Which share of In replaced by Ga gives In3Se2S (single layer) a band gap of 2.192 eV, within 0.020 eV? We find out by calculation with PBEsol in GPAW. Runs are available only at 0, 33.3, 50, 83.3 and 100 %.

First run: at 83.3 %, the result is 1.961 eV.

We are below the target. To learn the direction, a second run is needed. At 100 % it gives 2.190 eV.

The result is close enough to 2.192 eV. The search is complete after two runs.